Target: an ionisation energy of 5.47 eV, within 0.10 eV. The candidates are 16 films with (101) faces. We run PBEsol calculations in VASP 6.6.1, one crystal after another.

Earlier calculations give the mean nearest-neighbour distance of each candidate. The table below lists them.

```
candidate        crystal structure                     film  mean nearest-neighbour distance (Å)
Bi2SeO2(101)                I4/mmm                   11.1 Å                                2.354
NaMgAs(101)                 P4/nmm                   11.2 Å                                2.745
Hf3S2O4(101)                     –    9 Å, S at the surface                                2.236
Na4SeS(101)                 P4/mmm                    7.7 Å                                2.817
Nd2TeO2(101)                I4/mmm                    3.8 Å                                2.359
Sc2BiBrO4(101)                   –    7 Å, O at the surface                                2.092
Ti2SO3(101)                      –   10 Å, S at the surface                                1.903
GaTlTe2(101)                I4/mcm                    5.3 Å                                2.790
Ba3In2O6(101)               I4/mmm                   12.3 Å                                2.236
Hf3Se2O4(101)                    –   9 Å, Se at the surface                                2.268
BaZn2As2(101)               I4/mmm                   11.7 Å                                2.659
NaMgSb(101)                 P4/nmm                   11.8 Å                                2.935
Ti2SeO3(101)                     –  10 Å, Se at the surface                                1.934
Sc2BiSBrO3(101)                  –    7 Å, S at the surface                                2.120
PtS(101)                  P4_2/mmc                   15.1 Å                                2.277
Gd2SeO2(101)                I4/mmm                    7.3 Å                                2.319
```

Among films with (101) faces, a larger mean nearest-neighbour distance mostly goes with a lower ionisation energy. This comes from earlier results. It helps us pick the next candidate. For Na4SeS(101), the first candidate, we get 4.03 eV. Since the value is too low, we look for a smaller mean nearest-neighbour distance. Nd2TeO2(101) has 2.359 Å. It gives 3.03 eV. Nd2TeO2(101) went the wrong way. The mean nearest-neighbour distance alone does not decide the outcome. Since the value is too low, we look for a smaller mean nearest-neighbour distance. Ti2SeO3(101) has 1.934 Å. It gives 6.37 eV. A straight line through the last two points hits the target near a mean nearest-neighbour distance of 2.049 Å. The best remaining match is Sc2BiBrO4(101), at 2.092 Å. Its result is 5.44 eV. This is the crystal the search was after. It took four runs to find it.